## Selection by formation energy within a set of crystals of four elements

We look for a crystal among 10 crystals of four elements whose formation energy is -0.528 eV/atom, to within 0.100 eV/atom. Each candidate is calculated in turn, using PBE in the unnamed plane-wave code. The candidates and their mean nearest-neighbour distances, known from earlier calculations, are shown in the table below.

| candidate | mean nearest-neighbour distance (Å) |
|---|---|
| Ti8Mn4Be3Os (Pm-3m) | 2.583 |
| HfNbSnO6 (Imm2) | 2.167 |
| MgZn4SnO6 (P3m1) | 2.021 |
| LuYTa2O8 (P2) | 1.984 |
| InCd2AgSe4 (Cm) | 2.638 |
| La2ScFeO6 (P-6m2) | 2.083 |
| NaHf2HO5 (Cm) | 1.822 |
| LaLuAl2O6 (R32) | 1.996 |
| Zn5TeSe3S (Imm2) | 2.477 |
| Hf2Co3Pt3B2 (P4mm) | 2.178 |

Within crystals of four elements, the mean nearest-neighbour distances and formation energies from earlier results mostly rise together. A larger mean nearest-neighbour distance thus points to a higher formation energy. This guides which candidate is tried next.

The calculation for La2ScFeO6 comes first. It yields -2.861 eV/atom. The result falls short of the target. So we choose InCd2AgSe4, whose mean nearest-neighbour distance is larger at 2.638 Å. Its result is -0.511 eV/atom. This crystal fulfils the target of -0.528 eV/atom. The search is complete.